# Dependence of the mean nearest-neighbour distance of ScAl2InO6 (R3) on the biaxial strain in the (11-20) plane

I looked for the biaxial strain in the (11-20) plane at which the mean nearest-neighbour distance of ScAl2InO6 (R3) reaches 1.9548 Å, within 0.0010 Å, by calculating it with RPBE in SIESTA. Only -2, -1, 0, +1 and +2 % can be used as settings.

At +1 %, the first calculation yields 1.9578 Å. At this point the result was too high. It is known that stretching a crystal usually moves its atoms apart, so the next run used 0 % and gave 1.9547 Å.

This is within the tolerance of the target, so I stopped the search here. Interpolated between the calculated points, the setting for exactly 1.9548 Å is roughly +0.03 %.